For GeO2 (P4_2/mnm), the aim is a minimum direct gap of 1.45 eV, within 0.01 eV. The biaxial strain in the (001) plane is varied, and each setting is calculated with PBEsol in VASP. The accessible settings are limited to -1.6, -0.8, 0, +0.8 and +1.6 %.

The first setting tried is -0.8 %. It gives 1.64 eV. This value is too high. One run does not show which way to move, so a second run is made at -1.6 %. It gives 1.73 eV. The last two runs define a straight line that meets the target at roughly +0.89 %. The setting +0.8 % lies closest to this. It gives 1.49 eV. The right direction is now known, but more is needed. The next run at +1.6 % gives 1.43 eV. Between +0.8 % and +1.6 % there is no further setting to try. The target of 1.45 eV lies between their results, yet both miss the tolerance. The nearer result, 1.43 eV, belongs to +1.6 %. A linear estimate puts the crossing at about +1.33 %.